# Tuning the mean nearest-neighbour distance of TaC (rock salt) by share of C replaced by Si

At what share of C replaced by Si does TaC (rock salt) have a mean nearest-neighbour distance of 2.385 Å, within 0.020 Å? PBE runs in the unnamed code are used to find out. At 0, 25, 50, 75 and 100 % a run is possible, and at no other setting.

Starting at 100 % yields 2.574 Å.
Already at an end of the range, the first run gave a value that is too high. That leaves settings on one side only. Next is 75 %, which gives 2.500 Å.
By a linear estimate, the target lies near 36 %. The next run uses the nearest setting, 25 %, and returns 2.330 Å.
Drawing a straight line through the last two results puts the target at about 41 %. The run at 50 %, the nearest setting, gives 2.415 Å.
Between 25 % and 50 %, two neighbouring settings, the result passes 2.385 Å. Neither is close enough. 50 % is nearest, with 2.415 Å. By a straight line, the target would be reached at about 41 %.